**Screening of crystals of space group Pmn2_1 for a target mean nearest-neighbour distance**

To identify a crystal with a mean nearest-neighbour distance of 1.83 Å (tolerance 0.02 Å) among 8 crystals of space group Pmn2_1, candidates were calculated sequentially with SevenNet-l3i5 in SevenNet.

The mean atomic mass of each candidate is already known and is listed below.

```
candidate  mean atomic mass (u)
TiSiO4                     23.3
TiGeO4                     30.7
In2AsN                     79.6
TiSnO4                     38.4
NiIrSiGe                   87.9
Mn2GaB                     47.6
LuTaO4                     70.0
NiRuGe2                    76.3
```

Among crystals of space group Pmn2_1, a higher mean atomic mass has mostly been found together with a larger mean nearest-neighbour distance in earlier results. This trend is used to select candidates.

TiGeO4 is calculated first and gives 1.92 Å.

The result exceeds the target. The next candidate has a lower mean atomic mass: TiSiO4 (23.3 u), which gives 1.83 Å.

This is the required crystal. The search is complete after two runs.